Here we want to know what share of Na replaced by Li brings the density of NaI (rock salt) to 4.218 g/cm³, within a tolerance of 0.040 g/cm³. Each step is a calculation with PBEsol using VASP 6.6.1. Before you choose, check which settings are available. The calculations exist only for 0, 25, 75 and 100 %.

As a first run, we take 25 %. This gives 3.872 g/cm³.
The value is too low. To learn which way to move, we need a second point, so we run at 0 % and get 3.783 g/cm³.
Because the last step took us away from the target, the next setting is 100 %, on the opposite side, giving 4.324 g/cm³.
Next, we draw a straight line through the last two points. It meets the target near 80 %, so we run at 75 %, the closest setting, and get 4.127 g/cm³.
Here no available setting hits the target. Between 75 % and 100 %, two neighbours, the results fall on either side of 4.218 g/cm³, and both miss the tolerance. The nearest result comes from 75 %: 4.127 g/cm³. A straight-line estimate puts the target at about 87 %.